Which of these 11 crystals that contain zinc has a formation energy of -0.283 eV/atom, give or take 0.070 eV/atom? We work through them one by one with r2SCAN runs in GPAW. From earlier calculations we already know the mean nearest-neighbour distance for every candidate. Here they are:

```
candidate,structure,mean nearest-neighbour distance (Å)
ZnSiO3,R-3c,1.693
Ti3ZnCdO8,R3m,1.965
Zn3Hg3Te5S,P3m1,2.648
Zn2SbBr,R-3m,2.795
Mg3ZnCd2Te6,P31m,2.738
ZnGeAs2,R3m,2.419
ZnCd3Te4,P-43m,2.725
ZnSnTeSe,Pm,2.533
MgZn2O3,I-4m2,1.969
ZnAu2GeSe2S2,Fmm2,2.367
Zn3SeS2,P6_3mc,2.346
```

The choice is guided by earlier results for crystals that contain zinc, where a larger mean nearest-neighbour distance mostly came with a higher formation energy.

We started with Zn3Hg3Te5S. Its formation energy comes out at -0.362 eV/atom.

Too low, so we chose ZnCd3Te4, with a larger mean nearest-neighbour distance of 2.725 Å. It gives -0.559 eV/atom.

Not what the rule of thumb predicted: ZnCd3Te4 is further off. Mean nearest-neighbour distance isn't everything here. On to the next. Since that is too low, Zn2SbBr is run next for its larger mean nearest-neighbour distance (2.795 Å). It gives -0.220 eV/atom.

This is the crystal we were looking for, found after three runs.